Finding the biaxial strain in the (110) plane that gives GaN (zinc blende) the wanted volume per atom

The goal is a volume per atom of 11.771 Å³ for GaN (zinc blende), with a tolerance of 0.030 Å³, and the setting we vary is the biaxial strain in the (110) plane. Each run is an r2SCAN calculation in the unnamed plane-wave code. The set of possible runs is limited to -1.2, 0, +1.2 and +2.4 %.

Starting at -1.2 %, the result is 11.181 Å³. The value so far is too low. We know that stretching a crystal usually gives it more volume, so the next setting should lie on the side that corrects this. That points to +1.2 %, which gives 11.576 Å³. A linear estimate from the last two points puts the target near +2.4 %. So we go to +2.4 %, the closest available setting, and get 11.786 Å³. That meets the target of 11.771 Å³ within the tolerance. The search took three runs in total.

The runs from the steps above are collected in the table below, in order.

\begin{tabular}{lr}
\hline
strain (\%) & volume per atom (Å³) \\
\hline
-1.2 & 11.181 \\
1.2 & 11.576 \\
2.4 & 11.786 \\
\hline
\end{tabular}